For Co4NiSi10 (R-3m), we look for the biaxial strain in the (0001) plane that brings the volume per atom to 13.06 Å³, allowing a tolerance of 0.03 Å³. Each run is a PBEsol calculation in VASP. Keep in mind that runs are possible at 0, +1, +2 and +3 % and at no other settings.

A first run at 0 % gives a value of 12.56 Å³.

We know that stretching a crystal usually gives it more volume. With the current value too low, this points to +1 % as the next setting, and the run there gives 12.72 Å³.

If we draw a straight line through the last two results, it meets the target near +3.1 %. We therefore run at +3 %, the closest available setting, and obtain 13.06 Å³.

Since this falls within the tolerance, the search ends after three runs.